We search 9 films with (11-20) faces for one with an electron affinity of 3.87 eV to within 0.10 eV, computing each candidate in turn with HSE06@PBE in GPAW 26.7.0. The structures used here were obtained from an earlier relaxation with PBE.

Below, each candidate is given with its band gap from prior calculations.

\begin{tabular}{lrrr}
\hline
candidate & crystal structure & film & band gap (eV) \\
\hline
YAlO3(11-20) & R-3c & 10.6 Å & 5.64 \\
Cs2O(11-20) & – & 8 Å, Cs at the surface & 1.86 \\
Al2Ga3Sb5(11-20) & – & 9 Å, Sb at the surface & 1.22 \\
ZnCd2Te3(11-20) & P3m1 & 9.1 Å & 2.12 \\
GaIn2As3(11-20) & – & 11 Å, As at the surface & 1.15 \\
SiGe(11-20) & wurtzite & 11.9 Å, H-capped & 1.74 \\
LiHF2(11-20) & R-3m & 4.6 Å & 9.26 \\
YBiO3(11-20) & P3m1 & 7.5 Å & 3.78 \\
AlInP2(11-20) & R3m & 4.1 Å & 2.81 \\
\hline
\end{tabular}

The choice of the next candidate follows a trend seen in earlier results for films with (11-20) faces: a larger band gap mostly accompanies a smaller electron affinity.

We start with LiHF2(11-20), which gives 1.11 eV. This is too low, so a crystal with a smaller band gap follows: YBiO3(11-20), with 3.78 eV. It gives 1.47 eV. The result falls short of the target. We turn to GaIn2As3(11-20), whose band gap is smaller at 1.15 eV, and obtain 4.09 eV. A straight line through the last two results puts the target at a band gap of about 1.37 eV. Of the remaining candidates, Al2Ga3Sb5(11-20) comes nearest (1.22 eV) and gives 3.72 eV. No remaining candidate has a band gap in the expected range of 1.15 eV to 1.22 eV, a range that follows from the results and the search rule together. The search therefore stops after four runs. The closest result is 3.72 eV, for Al2Ga3Sb5(11-20).